Entropy at 298 K across a set of crystals of two elements

Among 11 crystals of two elements, a crystal with an entropy at 298 K within 1.0 J/(K·mol of atoms) of 38.0 J/(K·mol of atoms) is sought. Each candidate is calculated in turn with PET-OMAD-S, using UPET. For all candidates, the mean atomic mass is known in advance:

```
candidate   structure  mean atomic mass (u)
HfSe2          P2_1/c                 112.1
LiCu3      Cu3Au type                  49.4
Al3Ag          I4/mmm                  47.2
ZrTe          WC type                 109.4
ZrO2         P4_2/nmc                  41.1
AlN               R3m                  20.5
Bi4Te3           R-3m                 174.1
AlNi             C2/m                  42.8
Ag3Rh      Cu3Au type                 106.6
MoB2         P6_3/mmc                  39.2
MgSc        CsCl type                  34.6
```

The choice is guided by earlier results for crystals of two elements, in which a higher mean atomic mass mostly coincides with a higher entropy at 298 K.

1. The first candidate is Bi4Te3, with an entropy at 298 K of 53.2 J/(K·mol of atoms).
2. Above the target, the search moves to a lower mean atomic mass and takes HfSe2 (112.1 u). This gives 38.2 J/(K·mol of atoms).

This crystal meets the target of 38.0 J/(K·mol of atoms) within the tolerance, and the search stops.